Locating a crystal with a chosen density among crystals that contain nickel

Among 11 crystals that contain nickel, we seek one whose density equals 9.686 g/cm³ within 0.100 g/cm³. The density is computed with r2SCAN+rVV10 in the unnamed code, for a single candidate per run. We already know the mean atomic mass of all candidates, as listed here.

```
candidate    structure  mean atomic mass (u)
NiSi             P2_13                 43.39
In3Ni2Ag          Cmmm                 94.95
NiPtSi2         Pmc2_1                 77.49
AlNi2Ge         P4/mmm                 54.25
CoNiPdIrSi8        R3m                 53.41
BaSrNi6O8         Immm                 44.07
NiIrGe          P4/nmm                107.85
VNi4Mo            Pmmm                 63.61
TiNi6Si4         P-6m2                 46.58
Ni4SiGe          P-6m2                 55.91
NiPtO4           P-3m1                 52.96
```

Previous results for crystals that contain nickel suggest a rule we can use here: a higher mean atomic mass mostly comes with a higher density. We pick candidates accordingly.

Run 1: CoNiPdIrSi8, which gives 6.332 g/cm³.

We are below the target and go to a higher mean atomic mass: the calculation for NiPtSi2, with a mean atomic mass of 77.49 u, yields 9.635 g/cm³.

Hence this crystal is the one we set out to find, and the search ends.